**Candidates from crystals of space group Cmmm that contain tungsten with a required longitudinal speed of sound**

Which of 10 crystals of space group Cmmm that contain tungsten has a longitudinal speed of sound of 5.29 km/s, within 0.09 km/s? To find out, we calculate the longitudinal speed of sound of one candidate after another with MACE-MPA-0 in MACE 0.3.16.

Each candidate's mean atomic mass, which is known beforehand, is given below.

```
candidate  mean atomic mass (u)
NbReW                    154.32
Co2WMo                    99.41
TaW3Si8                   79.76
VW3Si8                    68.93
YWO4                      56.12
ZrTiW12                  167.51
WMo                      139.90
TaW                      182.39
W2MoO9                    50.64
NbW3                     161.11
```

Among crystals of space group Cmmm that contain tungsten, a higher mean atomic mass has mostly gone together with a lower longitudinal speed of sound in earlier results. The search uses this as a guide. Starting with WMo, we obtain a longitudinal speed of sound of 5.93 km/s. To bring the value down, we go to a higher mean atomic mass. The candidate TaW, at 182.39 u, gives 4.88 km/s. From a linear estimate through the last two results, the target lies near a mean atomic mass of 165.80 u. The closest remaining candidate is ZrTiW12, at 167.51 u, which gives 5.12 km/s. A straight line through the last two results places the target at a mean atomic mass of about 156.97 u. The closest remaining candidate is NbReW (154.32 u), which gives 5.81 km/s. Following a straight line through the last two results, the target should lie near a mean atomic mass of 164.26 u. The closest remaining candidate, NbW3 at 161.11 u, gives 5.51 km/s. The search ends here without a match. Based on the results so far and the rule that guided the search, the wanted crystal should have a mean atomic mass between 161.11 u and 167.51 u, but none of the untried candidates falls in that range. The closest result came from ZrTiW12, at 5.12 km/s.